Calculations with PBEsol in the unnamed code were used to locate the strain along [001] under uniaxial stress at which the volume per atom of CdO (rock salt) came to 12.77 Å³, within 0.01 Å³. Only the settings -4.5, -3, -1.5 and 0 % were available for the calculations.

The starting point was 0 %, with a result of 12.90 Å³. The value obtained so far was too high. Since stretching a crystal usually gives it more volume, the search moved to -3 %, which gave 12.80 Å³. Drawing a straight line through the last two points gave an estimate of about -3.9 %. The nearest available setting was -4.5 %, which gave 12.77 Å³. The search concluded at -4.5 %, where the result of 12.77 Å³ met the target, after three runs.